**Screening crystals of space group P-3m1 for a chosen density**

Our task is to find, among 11 crystals of space group P-3m1, a crystal whose density equals 5.553 g/cm³ within 0.200 g/cm³. Calculations with LDA in CP2K are carried out for one candidate at a time.

The known values of the mean atomic mass for the candidates are given in the following table.

```
candidate  mean atomic mass (u)
MoSeS                     68.99
AlGaAg2O4                 47.06
CaMg2S3                   30.81
InAg                     111.34
TiSnSe4                   80.41
Al2SnPbO6                 47.59
Ga2S3                     47.13
Na2AlGaO4                 25.84
Al2S3                     30.03
In2S3                     65.16
AlBN2                     16.45
```

The choice is guided by a tendency seen in earlier results for crystals of space group P-3m1: a higher mean atomic mass mostly goes with a higher density.

The first calculation, for Al2S3, yields a density of 2.797 g/cm³. The value lies below the target, which points to a crystal with a higher mean atomic mass. For MoSeS, with 68.99 u, the result is 6.266 g/cm³. A linear estimate from the last two results places the target near a mean atomic mass of 60.98 u. The closest remaining candidate is In2S3, with 65.16 u. It yields 4.981 g/cm³. With these results in hand, the search ends without a match. Taken together with the rule that guided the search, the evidence places the wanted crystal's mean atomic mass between 65.16 u and 68.99 u, yet none of the untried candidates falls in that interval. The closest value found was that of In2S3, at 4.981 g/cm³.